Our candidates are 13 crystals that contain gold. The goal is a mean nearest-neighbour distance of 1.952 Å, within 0.030 Å. Each calculation uses PBEsol in VASP and covers one crystal. Here is the mean atomic mass of each candidate. These values are already known.

\begin{tabular}{lrr}
\hline
candidate & structure & mean atomic mass (u) \\
\hline
Au2Sb & P4/nmm & 172 \\
Rb2NaAuO & P4/mmm & 81 \\
Sc2CdAuGe2 & Pmm2 & 91 \\
Ga2CuAuO4 & P-6m2 & 58 \\
Ni3Au & Pmmm & 93 \\
Sr2AuC & Cmcm & 96 \\
AgAuBrCl & P3m1 & 105 \\
CoAu3Sn4 & P2/m & 141 \\
AuSnSb & Pmn2\_1 & 146 \\
In4NiAu & P4/mmm & 119 \\
GaAuSn2O6 & R3 & 60 \\
YCu3Au2O6 & C2/m & 64 \\
Ag2AuAsCl6 & Fm-3m & 70 \\
\hline
\end{tabular}

To choose, we use what earlier results show for crystals that contain gold. Those with a higher mean atomic mass mostly have a larger mean nearest-neighbour distance as well. First candidate: Au2Sb. Its mean nearest-neighbour distance is 2.817 Å. Too high. The next candidate should have a lower mean atomic mass. We choose Rb2NaAuO, whose mean atomic mass is 81 u, and get 2.726 Å. The result is too high. We move to a lower mean atomic mass and take Ga2CuAuO4 (58 u). It gives 1.948 Å. That is close enough to 1.952 Å. This crystal is the one we wanted.